**Which share of S replaced by Te brings Mo2SeS3 (single layer) to the desired lattice parameter a**

At which share of S replaced by Te does the lattice parameter a of Mo2SeS3 (single layer) reach 3.4358 Å, within 0.0100 Å? To answer this I ran calculations with PET-OMat-S in UPET 0.3.1. As it stands, we can compute results at 0, 16.7, 66.7, 83.3 and 100 % and at no other settings.

I began at 100 %, which gave 3.4947 Å. With the extreme setting of the first run giving too high a result, every remaining candidate lay on a single side of it. Of these, 83.3 % was tried next, and the calculation returned 3.4415 Å. With this result the target is met within the tolerance, after two runs.